This section finds, by PBEsol calculations in Quantum ESPRESSO, the pressure at which the volume per atom of BP (wurtzite) comes within 0.02 Å³ of 11.06 Å³. Calculations are available only at 0, 2, 4 and 8 GPa.

The first run, at 0 GPa, gives 11.55 Å³. It is known that pressure lowers the volume per atom. As the value so far is too high, the search continued with 4 GPa. The result was 11.29 Å³. A straight line through the last two results puts the target near 7.5 GPa. At 8 GPa, the nearest setting available, the value is 11.06 Å³. This meets the target within the tolerance. No further runs were made.